Goal: find which of 11 crystals that contain tungsten has a shear modulus of 77.15 GPa, within 0.20 GPa. We calculate the shear modulus one candidate at a time with PET-OMat-S+D3(BJ) in UPET.

The table lists the mean nearest-neighbour distance of every candidate, taken from earlier calculations.

\begin{tabular}{lr}
\hline
candidate & mean nearest-neighbour distance (Å) \\
\hline
WMoSe3S (Cm) & 2.49 \\
WMoTeSe3 (Pmn2\_1) & 2.56 \\
W3MoTe3Se4S (Pm) & 2.55 \\
W2Mo2Te3Se5 (P3m1) & 2.58 \\
WMo2Te3Se3 (Cm) & 2.60 \\
WMo3Se2S6 (Cm) & 2.42 \\
WMo3S8 (Cmcm) & 2.40 \\
W2TeSe3 (Pmm2) & 2.57 \\
WMo3S8 (P-6m2) & 2.40 \\
TiWO5 (C2) & 1.88 \\
W3MoTe2Se6 (Pm) & 2.56 \\
\hline
\end{tabular}

Among crystals that contain tungsten, a larger mean nearest-neighbour distance mostly goes with a lower shear modulus, according to earlier results. The search uses this to pick candidates.

1. W3MoTe2Se6 goes first, with a shear modulus of 32.26 GPa.
2. We need a higher value and turn to TiWO5, with a smaller mean nearest-neighbour distance of 1.88 Å. It returns 77.25 GPa.

This crystal fits 77.15 GPa, so the search closes after two runs.